Which of 16 crystals that contain strontium has a maximum zone-centre phonon frequency without LO shift of 212.9 cm⁻¹, within 20.0 cm⁻¹, is determined by calculating the maximum zone-centre phonon frequency without LO shift for one candidate at a time with SevenNet-l3i5 in SevenNet 0.13.0. Known values of mean atomic mass for all candidates are given in the following table.

| candidate | structure | mean atomic mass (u) |
|---|---|---|
| Ba2SrSn3O9 | Cmmm | 57.49 |
| Sr2MnAlO6 | P4/mmm | 35.32 |
| Sr2TiGeO6 | Fm-3m | 39.17 |
| BaSrCuO3 | Pmmn | 56.08 |
| Sr2PtTeO6 | I4/m | 59.39 |
| BaSrNb2O6 | Fm-3m | 50.68 |
| SrHg | CsCl type | 144.11 |
| BaSrZr2O6 | Fm-3m | 50.34 |
| Sr2SbCl | P4/mmm | 83.11 |
| SrNbAl2O6 | I-42m | 33.05 |
| BaSr2Ti3O9 | P-3m1 | 40.01 |
| SrZrAl2O6 | R32 | 32.88 |
| Sr2Cd5Cu5 | P-6m2 | 87.92 |
| Sr2PdSe3 | Immm | 86.43 |
| SrCdPb2S6 | I-42m | 80.68 |
| Sr2Cu2SeSF2 | P4mm | 56.42 |

A trend is known from earlier results for crystals that contain strontium: a higher mean atomic mass mostly goes with a lower maximum zone-centre phonon frequency without LO shift. It is applied here to guide the choice.

Calculation of the first candidate, BaSrCuO3, yields 534.6 cm⁻¹. With the result too high, Sr2Cd5Cu5 is calculated next, as its mean atomic mass of 87.92 u is higher. The value obtained is 208.1 cm⁻¹. This crystal is therefore the one sought, and the search ends after two runs.